The aim is a mean nearest-neighbour distance of 2.118 Å for VWN2 (Imm2), within 0.001 Å, and the share of V replaced by Ti needed for it is determined by calculation (r2SCAN, VASP). Runs are possible at 0, 33.3, 66.7 and 100 % and at no other settings.

A first run was made at 33.3 %, giving 2.122 Å. This value is too high, and from a single run the direction of the correction cannot be told, so a second run was made at 100 %. It gave 2.135 Å. According to a straight line through the last two points, the target lies at about 13 %. A run at the nearest setting, 0 %, yielded 2.118 Å. This agrees with the target of 2.118 Å within the tolerance. The search is therefore completed, after three runs.